Problem: which of 9 point defects in crystals that contain sulfur has a maximum gap near the Fermi level of 1.19 eV within 0.07 eV? The maximum gap near the Fermi level is calculated one candidate at a time with rSCAN in GPAW. Values of distance to the site's neighbours for the candidates, from earlier calculations:

| candidate | crystal structure | defect | mean distance to neighbours (Å) |
|---|---|---|---|
| Li3NbS4 | P-43m | 16.7% Ga | 2.6970 |
| TiSn3S8 | R-3m | 12.5% I | 3.0282 |
| ZnS | zinc blende | 25% N | 1.9546 |
| TaCu3S4 | P-43m | 25% Cl | 2.9021 |
| LiGaS2 | R3m | 12.5% Br | 2.7094 |
| Zn2SeS | R3m | 25% Bi | 2.5845 |
| CdS | rock salt | 12.5% Lu | 2.7178 |
| Mg2Zn3CdS6 | P3m1 | 16.7% P | 2.3993 |
| MoS2 | – | 12.5% P, sheet | 2.3937 |

In earlier results for point defects in crystals that contain sulfur, the maximum gap near the Fermi level mostly falls as the distance to the site's neighbours rises: a larger distance to the site's neighbours goes with a smaller maximum gap near the Fermi level. The candidates are chosen accordingly.

The first run, on Zn2SeS with 25% Bi, yields 0.38 eV.

Since the value lies below the target, MoS2 with 12.5% P is chosen for its smaller distance to the site's neighbours of 2.3937 Å. It yields 1.19 eV.

This crystal is the one sought, and the search ends after two runs.